BN (Fmm2): finding the biaxial strain in the (010) plane that gives a target band gap

This section finds the biaxial strain in the (010) plane that gives BN (Fmm2) a band gap of 2.714 eV, within 0.010 eV. All runs used LDA as implemented in SIESTA. Only 0, +1.5, +3 and +4.5 % are available as settings for the runs.

At 0 %, the result is 2.972 eV. The result of the first run was too high. That run used a setting at the end of the range, so only one side was left to search. With +1.5 %, the value was 2.893 eV.

A straight line through the last two runs points to about +4.9 %. The run at +4.5 %, the nearest setting, gives 2.716 eV. This is within the tolerance, and the search ends.